**Mean nearest-neighbour distance of NiPd5Ge3 (Amm2) as a function of biaxial strain in the (001) plane**

The aim was to find the biaxial strain in the (001) plane that brings the mean nearest-neighbour distance of NiPd5Ge3 (Amm2) to 2.436 Å, within 0.001 Å. I calculated it with PBEsol in GPAW. I can only run the calculation at the following settings: -2.4, -1.6, -0.8 and 0 %.

The first run, at 0 %, gives 2.456 Å. The current value is too high. From physics, stretching a crystal usually moves its atoms apart. The next setting is therefore -1.6 %, and there the value is 2.445 Å. Taking the last two runs and joining them by a straight line gives about -2.91 % for the target. Running -2.4 %, the closest available, gives 2.436 Å. The result meets the target of 2.436 Å within the tolerance, so the search ends after three runs.